Calculations with PBEsol in Quantum ESPRESSO were used to determine at which strain along [010] under uniaxial stress the minimum direct gap of TiO2 (C2/m) came to 2.83 eV, within 0.01 eV. These calculations were based on structures that had earlier been relaxed with PBE. Only the settings 0, +1.2, +2.4 and +3.6 % were available for the runs.

At +1.2 %, the first run gave 2.87 eV. The value was too high. Since one run alone did not show which way to go, a second run followed at 0 %, giving 2.90 eV. Drawing a straight line through the last two results placed the target near +2.8 %. The closest setting available was +2.4 %, and it gave 2.83 eV. With 2.83 eV at +2.4 %, the target was met, after three runs.

The complete sequence of runs is summarised in the table that follows.

| strain (%) | minimum direct gap (eV) |
|---|---|
| 1.2 | 2.87 |
| 0 | 2.90 |
| 2.4 | 2.83 |